Target mean nearest-neighbour distance in crystals that contain sulfur: a candidate search

A mean nearest-neighbour distance of 2.346 Å, with a tolerance of 0.010 Å, is to be found among 10 crystals that contain sulfur. Each candidate is calculated separately with r2SCAN in GPAW.

Already known for each candidate is the mean atomic mass, as listed here:

\begin{tabular}{lrr}
\hline
candidate & structure & mean atomic mass (u) \\
\hline
Ag3SI & R3 & 97 \\
InCd2CuS4 & I-42m & 66 \\
ZrSO & half-Heusler & 46 \\
Hg2SeS & R3m & 128 \\
BeCu2S2 & I4/mmm & 40 \\
PdPtS2 & P-3m1 & 91 \\
Sn4Se3S & Pm-3m & 93 \\
NaHS & P2\_1/m & 19 \\
MgCdS2 & P4/mmm & 50 \\
Zn3SeS2 & P3m1 & 57 \\
\hline
\end{tabular}

For crystals that contain sulfur, earlier results show that a higher mean atomic mass mostly goes with a larger mean nearest-neighbour distance. This was used to guide the choice.

For InCd2CuS4, taken as the first candidate, 2.401 Å is obtained. As the result is above the target, Zn3SeS2 was chosen next for its lower mean atomic mass (57 u). This gives 2.349 Å. This crystal is thus the one that was sought, found after two runs.